The question here is at which biaxial strain in the (0001) plane the band gap of S (P3_221) reaches 1.76 eV, to within 0.01 eV. We answer it with rev-vdW-DF2 calculations in VASP. Any answer must be taken from the settings that can actually be run, which are -0.75, 0, +0.75 and +1.5 %.

We start at 0 %, which gives 1.81 eV. The value is too high, but one run alone does not tell us which way to move. A second run at +0.75 % gives 1.85 eV. From a straight line through the last two runs, the target should lie near −0.94 %. A run at −0.75 %, the nearest setting on offer, gives 1.76 eV. This meets the target of 1.76 eV within the tolerance, so no further runs are needed.